The question is at which pressure the product of resistivity and mean free path of Ag (P6_3/mmc) reaches 8.448 ×10⁻¹⁶ Ω m², within 0.010 ×10⁻¹⁶ Ω m². Calculations with r2SCAN in the unnamed plane-wave code answer it. Calculations are available only at 0, 2.5, 5 and 7.5 GPa.

The initial run at 0 GPa yields 8.623 ×10⁻¹⁶ Ω m². The value from the first run, made at an extreme setting, exceeds the target. With the search thus confined to one side, 2.5 GPa follows and gives 8.527 ×10⁻¹⁶ Ω m². A linear estimate from the last two runs puts the target near 4.6 GPa. The closest setting available is 5 GPa, which gives 8.444 ×10⁻¹⁶ Ω m². This falls within the tolerance, which concludes the search.

In order of execution, the runs are as follows.

| pressure (GPa) | resistivity × mean free path (×10⁻¹⁶ Ω m²) |
|---|---|
| 0 | 8.623 |
| 2.5 | 8.527 |
| 5 | 8.444 |